Among 11 films that contain tellurium, one with a surface energy of 1.211 J/m², within 0.010 J/m², was to be found. Candidates were calculated one at a time with SevenNet-0+D3(BJ) in SevenNet.

The mean nearest-neighbour distance of each candidate is known from earlier calculations and is listed below.

```
candidate	crystal structure	film	mean nearest-neighbour distance (Å)
Zn6Te5Se(100)	C2	12.7 Å	2.5483
Zn5Te2Se2S(11-20)	R3m	4.1 Å	2.4218
ZnTe(10-10)	wurtzite	11.1 Å	2.5977
MgHgTe2(11-20)	R3m	9.2 Å	2.7550
CdTe(10-10)	wurtzite	16.2 Å	2.7969
ZnHg2Te2Se(100)	I-4m2	6.7 Å	2.6409
LaTeF(100)	P4/nmm	4.3 Å	2.6925
ZnCdTeSe(11-20)	R3m	4.4 Å	2.5047
FeTeSe(100)	Pmn2_1	9.3 Å	2.3228
ReTeS(001)	F-43m	5.1 Å	2.4600
ZnCdTe2(11-20)	P3m1	6.6 Å	2.6624
```

The candidates were chosen with the help of earlier results for films that contain tellurium, in which a larger mean nearest-neighbour distance mostly goes together with a lower surface energy.

For ZnHg2Te2Se(100), the first candidate, the surface energy came out as 0.331 J/m². Too low, so the search moved to a smaller mean nearest-neighbour distance, choosing FeTeSe(100) at 2.3228 Å. It gave 1.215 J/m². The target of 1.211 J/m² is met within the tolerance, so this crystal is the one that was sought.